## Target mean nearest-neighbour distance for Mg2SiSnO6 (R3): search over the strain along [0001] under uniaxial stress

The aim is to find the strain along [0001] under uniaxial stress at which Mg2SiSnO6 (R3) has a mean nearest-neighbour distance of 1.900 Å, to within 0.001 Å. Calculations use PBE in the unnamed code. Calculations can be done at 0, +1.2, +2.4 and +3.6 % only.

The first run, at +2.4 %, gives 1.903 Å. The value so far is too high. Since stretching a crystal usually moves its atoms apart, the next setting is +1.2 %. It gives 1.900 Å. The result meets the target of 1.900 Å within the tolerance. The search ends after two runs.